I wanted to find the biaxial strain in the (0001) plane at which Ca2AuBrO2 (R-3m) has a density of 5.66 g/cm³, give or take 0.02 g/cm³, and used PBEsol in the unnamed code to get there. The only settings I can do runs at are -4.5, -3, -1.5 and 0 %.

I started at 0 % and got 5.56 g/cm³. The result so far is too low, and stretching a crystal usually lowers its density. That points to −1.5 %, and the run there gave 5.67 g/cm³. That is within the tolerance, so I stopped there. Between the runs, an interpolation puts exactly 5.66 g/cm³ at about −1.36 %.